There are 14 sheets that contain arsenic to choose from, and the one wanted has a density of states near the Fermi level of 0.15 states/eV per atom, to within 0.02 states/eV per atom. Its density of states near the Fermi level is found by calculations with PBE+D3(BJ) in VASP, done for one candidate after another. The following table shows the mean nearest-neighbour distance of the candidates, which is known from earlier calculations.

| candidate | form | mean nearest-neighbour distance (Å) |
|---|---|---|
| ZrHfAs2Br2 | single layer | 2.678 |
| TaAsCl | single layer | 2.594 |
| AuBiAsBr | 3 layers | 2.806 |
| V2AsPS6 | 2 layers | 2.228 |
| W4As3Te2I3 | 2 layers | 2.635 |
| InAsS4 | single layer | 2.448 |
| MoAsI | 2 layers | 2.632 |
| Bi2Sb2As3Br3 | 2 layers | 2.715 |
| NbVAs2Br2 | 2 layers | 2.533 |
| Ga2SbAs | 3 layers | 2.659 |
| TaMoAs2I2 | 2 layers | 2.633 |
| ScCuAsCl | 2 layers | 2.464 |
| Al2SbAs | 4 layers | 2.611 |
| TaPtAs2Br2 | single layer | 2.592 |

Among sheets that contain arsenic, the density of states near the Fermi level has mostly been found to decrease as the mean nearest-neighbour distance becomes larger in earlier results, so this helped decide which candidate to try next.

For the first candidate, Bi2Sb2As3Br3, the calculated density of states near the Fermi level is 0.24 states/eV per atom.

Since the result is above the target, a crystal with a larger mean nearest-neighbour distance is chosen next. This is AuBiAsBr, whose mean nearest-neighbour distance is 2.806 Å, and it gives 0.15 states/eV per atom.

Since this lies within the tolerance, this crystal is the one being searched for.